**Finding the pressure at which InGaZnO4 (R3m) reaches a target minimum direct gap**

Here the pressure is varied until the minimum direct gap of InGaZnO4 (R3m) comes to 1.759 eV, allowing 0.010 eV either way. Each run is an r2SCAN calculation in the unnamed plane-wave code. Runs can be set up at 0, 2.5, 5 and 10 GPa, but not at any setting other than these.

Starting at 2.5 GPa, the calculation gives 1.819 eV. Too high so far. To see which way the value moves, a second run at 5 GPa is needed, and it gives 1.869 eV. From a straight line through the two most recent results, the target should be at about -0.5 GPa. The run at 0 GPa, as close as possible to that, gives 1.766 eV. This result is close enough to 1.759 eV, and the search ends after three runs.